## Search over share of Si replaced by Ge for a wanted lattice parameter a of Si3Sn (P3m1)

Calculations with PET-OMat-S in UPET 0.3.1 were used to find the share of Si replaced by Ge at which Si3Sn (P3m1) has a lattice parameter a of 4.2364 Å, within 0.0090 Å. Runs can only be carried out at the following settings: 0, 33.3, 66.7 and 100 %.

The first run, at 0 %, gave 4.0630 Å. Since the first run already used an extreme setting and its value came out too low, the search could only continue in one direction. The next run was made at 66.7 %, which gave 4.1664 Å.

The direction was right but the step too short, so the search went on to 100 %, which gave 4.2371 Å. This agrees with the target of 4.2364 Å within the tolerance. In total, three runs were made. By interpolation between the runs, exactly 4.2364 Å would be reached at about 99.7 %.